### Finding the pressure at which Cs2AgBiBr6 (Fm-3m) reaches a target density

This section asks which pressure gives Cs2AgBiBr6 (Fm-3m) a density of 5.197 g/cm³, within 0.040 g/cm³, and answers it with r2SCAN calculations in VASP 6.6.1. Calculations can be done at 0, 2, 4 and 6 GPa and at no other setting.

The first run, at 0 GPa, gives 4.838 g/cm³. It is known that pressure raises the density. With the current value too low, the search continues at 2 GPa, which yields 5.169 g/cm³. This is within the tolerance, and the search ends.